### Which of the crystals of space group P3m1 reaches a given maximum zone-centre phonon frequency without LO shift

To find a crystal with a maximum zone-centre phonon frequency without LO shift of 830.3 cm⁻¹, within 30.0 cm⁻¹, candidates from a set of 12 crystals of space group P3m1 are calculated one by one. The calculations use PET-OMAD-S in UPET 0.3.1. The table below lists the bulk modulus of each candidate, taken from earlier calculations.

| candidate | bulk modulus (GPa) |
|---|---|
| ScAlGaN3 | 225.09 |
| ScAlGa4N6 | 173.27 |
| GaIn2Te2Se | 47.17 |
| GaBPN | 159.74 |
| Ga2InBi3 | 37.52 |
| ScAl4GaN6 | 181.84 |
| Ag2ICl | 32.71 |
| CsAu3IN | 15.32 |
| Zn3BeSeS3 | 75.83 |
| Zn3Te2Se | 52.92 |
| Al3Ga2BN6 | 203.69 |
| ZrHf2C2N | 234.55 |

Among crystals of space group P3m1, earlier results suggest that a higher bulk modulus mostly goes with a higher maximum zone-centre phonon frequency without LO shift. The search uses this to choose the next candidate.

1. The search begins with ScAlGa4N6, which gives 747.7 cm⁻¹.
2. That is below the target. The next candidate therefore has a higher bulk modulus: Al3Ga2BN6, at 203.69 GPa, which gives 1118.9 cm⁻¹.
3. A linear estimate from the last two results places the target near a bulk modulus of 180.04 GPa. The closest remaining candidate is ScAl4GaN6, at 181.84 GPa. It gives 810.1 cm⁻¹.

It matches the target of 830.3 cm⁻¹, so the search ends here.